Which of 11 crystals of the Cu3Au type had a mean nearest-neighbour distance of 2.8509 Å, within 0.0080 Å? To find out, we calculated the mean nearest-neighbour distance of one candidate at a time, using PET-OMat-S in UPET 0.3.1. Before starting, we collected the known mean atomic mass of each candidate in a table.

| candidate | mean atomic mass (u) |
|---|---|
| InPt3 | 175.01 |
| TiPd3 | 91.78 |
| NbCo3 | 67.43 |
| YAu3 | 169.95 |
| Pd3Sn | 109.49 |
| Li3Fe | 19.17 |
| NbRh3 | 100.41 |
| Pd3Ir | 127.87 |
| NbIr3 | 167.39 |
| TiRh3 | 89.15 |
| Fe3Au | 91.13 |

We used a trend seen in earlier results for crystals of the Cu3Au type: those with a higher mean atomic mass mostly had a larger mean nearest-neighbour distance. This guided which candidate we picked. We started with YAu3. Its mean nearest-neighbour distance was 3.0826 Å. We were above the target. Following the rule of thumb, we tried TiRh3, whose mean atomic mass of 89.15 u is lower. The result was 2.7200 Å. Using a linear estimate from the last two results, we expected the target at a mean atomic mass of about 118.32 u. Among the remaining candidates, Pd3Sn was nearest, at 109.49 u. It gave 2.8562 Å. This crystal met the target of 2.8509 Å within the tolerance, so we stopped.